The question addressed here is the biaxial strain in the (0001) plane needed for the in-plane stress of Al2PN (P3m1) to reach 4.816 GPa within 0.500 GPa. It is answered by RPBE calculations run in GPAW 26.7.0. Calculations are available only at -2.4, -1.2, +1.2 and +2.4 %.

A first calculation at -1.2 % yields -2.798 GPa. It is known that more stretching needs more tensile stress. Given a result that is too low, the search continued with +2.4 %, which gave 4.786 GPa. The result is close enough to 4.816 GPa to lie within the tolerance, so the search stops here.